Using VASP at the PBEsol level, we searched for the strain along [1-100] under uniaxial stress giving InAgO2 (R-3m) a transverse strain of -0.6 %, within 0.1 %. Calculations can only be run at the following settings: -2.4, -1.2, +1.2 and +2.4 %.

A first calculation at -2.4 % yields 0.6 %. The current value is too high. As a crystal that is stretched in one direction usually shrinks across it, +1.2 % is the sensible next step, and it gives -0.3 %. Drawing a straight line through the last two results suggests about +2.4 %. The nearest setting we can use is +2.4 %, giving -0.6 %. Close enough to -0.6 %, so the search is complete.